The aim is to find the biaxial strain in the (001) plane at which Ge2SiN4 (P2_1/m) has a mean nearest-neighbour distance of 1.794 Å, to within 0.001 Å. Calculations were carried out with SevenNet-l3i5 in SevenNet 0.13.0. Runs can be carried out at -1.5, -0.75, 0, +0.75 and +1.5 % and at no other settings.

A first calculation at 0 % gives a value of 1.790 Å. The result up to this point is too low. Given that stretching a crystal usually moves its atoms apart, the setting +0.75 % is taken next, and it gives 1.794 Å. This value meets the target within the tolerance, and the search is therefore complete.